For LuYN2 (P-3m1), an onset of strong absorption of 1.606 eV is wanted, within 0.010 eV. The pressure that gives it is found from r2SCAN (shifted to the HSE06 gap) calculations in VASP 6.6.1. Available settings: 0, 4, 8, 12 and 16 GPa. No other settings can be run.

First, 0 GPa is tried. It gives 1.794 eV. Too high a value was returned by the first run. That run had been made at an extreme setting. For this reason the remaining candidates all lie on one side, and 4 GPa is taken next. The result is 1.730 eV. A straight line through the last two runs reaches the target at about 11.7 GPa. The nearest available setting is 12 GPa. It gives 1.607 eV. This is within the tolerance, and the search ends.